This search covers 11 crystals that contain calcium. The aim is a maximum zone-centre phonon frequency without LO shift of 123 cm⁻¹, within 20 cm⁻¹, calculated with PBE in CP2K 2026.2, one crystal after another. The volumes per atom of the candidates come from earlier calculations and are listed below.

```
candidate,structure,volume per atom (Å³)
CaOsO3,I4/mcm,11.924
CaAg2IN,P4/mmm,20.838
CaCd,CsCl type,29.114
CaPd2,cubic Laves,19.552
Ca2CuBiO4,P4/mmm,15.044
CaZrO3,cubic perovskite,14.147
BaCaZn2Ge2,P-6m2,25.687
CaGeCS,Pmm2,20.309
CaCu2PbSe4,P4/mmm,24.322
BaCaO2,P-6m2,17.958
Ca2SeS,P-6m2,30.782
```

Among crystals that contain calcium, a larger volume per atom mostly goes with a lower maximum zone-centre phonon frequency without LO shift, according to earlier results. The search uses this to pick candidates.

We begin the search at CaZrO3, which yields 579 cm⁻¹. That is too high, so we move to a crystal with a larger volume per atom: BaCaZn2Ge2, at 25.687 Å³. It gives 198 cm⁻¹. We fit a straight line to the last two results and find a volume per atom of about 27.959 Å³. Among the rest, CaCd (29.114 Å³) is nearest. It gives 133 cm⁻¹. That matches 123 cm⁻¹, and the search ends with this crystal after three runs.